Biaxial strain in the (0001) plane as a means of fixing the strain normal to the plane of Ge3N4 (P31c)

The question is at which biaxial strain in the (0001) plane the strain normal to the plane of Ge3N4 (P31c) comes to -0.642 % to within 0.100 %. It is answered by calculations with PBEsol in VASP 6.6.1. No setting other than -2, -1, +1 and +2 % can be used in the runs.

First setting: -2 %. Result: 1.356 %. The current result is too high. It is known that a crystal that is stretched in a plane usually gets thinner across it, so the search moves to +1 %, where the value is -0.637 %. The result agrees with the target of -0.642 % to within the tolerance, so the search is complete after two runs.